We searched 11 crystals that contain silicon for one with a maximum zone-centre phonon frequency without LO shift of 1031.3 cm⁻¹, within 30.0 cm⁻¹. Each candidate was calculated in turn with SevenNet-l3i5 in SevenNet. The known mean atomic mass of every candidate is listed below.

```
candidate            mean atomic mass (u)
Ti2GaSi (Pmc2_1)                     48.4
SiGePb2O8 (Cmm2)                     53.6
Si5Ge6Sn (C2)                        57.9
Si3Ge2SnN8 (C2)                      32.9
In2CdSiO6 (P-6m2)                    46.6
PdPt3Si2Ge2 (Pm)                    111.6
Co2Ir2Si3Ge (Pm)                     82.4
NbCo2NiSi2 (Pmn2_1)                  54.3
ZrTaSi4 (Amm2)                       64.1
SnSiO4 (P2_1)                        35.1
CoNiW2Si2 (R-3m)                     90.2
```

Earlier results for crystals that contain silicon show that those with a higher mean atomic mass mostly have a lower maximum zone-centre phonon frequency without LO shift. We used this to guide the choice.

1. We began with CoNiW2Si2, which gives 378.8 cm⁻¹.
2. To raise the result, we chose SnSiO4, whose mean atomic mass is lower (35.1 u). This gives 1054.7 cm⁻¹.

It is therefore the crystal we were looking for. The search took two runs.